Which strain along [0001] under uniaxial stress gives AlIn4P5 (R3m) a transverse strain of 0.577 %? A deviation of up to 0.060 % is accepted. The transverse strain is calculated with GFN1-xTB in tblite. Runs are possible only at -2, -1, +1 and +2 %.

The first setting tried is +2 %. It yields −0.547 %. The value so far is too low. Since a crystal that is stretched in one direction usually shrinks across it, the next setting is −1 %. It gives 0.284 %.

A straight line through the last two runs reaches the target near −2.1 %. The nearest available setting is −2 %, which gives 0.581 %. This meets the target, 0.577 %, within the tolerance. The search took three runs.

The table lists all runs in the order they were made.

```
strain (%)  transverse strain (%)
2                          −0.547
−1                          0.284
−2                          0.581
```